# Screening of crystals that contain magnesium by formation energy

The question is which of 14 crystals that contain magnesium has a formation energy of -2.7677 eV/atom, within 0.1000 eV/atom. Candidates were calculated one after another with SevenNet-0 using SevenNet. Known values of mean atomic mass for the candidates are given in the table.

| candidate | structure | mean atomic mass (u) |
|---|---|---|
| CaMgGe | half-Heusler | 46 |
| Mg2Sn | antifluorite | 56 |
| Mg2Al3GaO8 | R-3m | 23 |
| Mg2TeS | P3m1 | 52 |
| MgZnSe2 | P3m1 | 62 |
| BaMg2Pb2 | P4/nmm | 120 |
| MgCd4HgSeS5 | Cm | 76 |
| MgNiTe4 | P2_1/c | 99 |
| Mg2Zn3CdO6 | P31m | 38 |
| Mg3ZnCdO5 | Cm | 33 |
| RbNa3Mg4F12 | Im-3m | 24 |
| MgAl4CdO8 | F-43m | 27 |
| Mg3P2 | Pn-3m | 27 |
| LuMgScO4 | I4mm | 44 |

Earlier results for crystals that contain magnesium show that those with a higher mean atomic mass mostly have a higher formation energy. This relation was used to guide the choice of candidates.

1. First, Mg2Zn3CdO6 was calculated, yielding a formation energy of -1.7930 eV/atom.
2. This result is too high, so a candidate with a lower mean atomic mass was taken next: Mg2Al3GaO8, with a mean atomic mass of 23 u. It gave -2.8015 eV/atom.

With this, the sought crystal was found after two runs in total.